The aim is to find the biaxial strain in the (001) plane at which the strain normal to the plane of CuAu (P4/mmm) reaches -1.3 %, within 0.2 %. This is determined by calculations with r2SCAN in the unnamed plane-wave code. Runs can be carried out at -1, -0.5, +0.5 and +1 % and at no other settings.

Starting at -0.5 % gave 0.7 %. Because a crystal that is stretched in a plane usually gets thinner across it, a result that is too high indicates on which side the next setting lies. +1 % was therefore run, giving -1.7 %.

The target lies between the results at -0.5 % and +1 %, so +0.5 %, between the two, was tried next. It gave -0.7 %. Neither +0.5 % nor +1 % gives a result within the tolerance of the target, although -1.3 % lies between the two. No further settings are available between them. The best result is -1.7 %, obtained with +1 %, and the target corresponds to about +0.80 % on a straight line between the two results.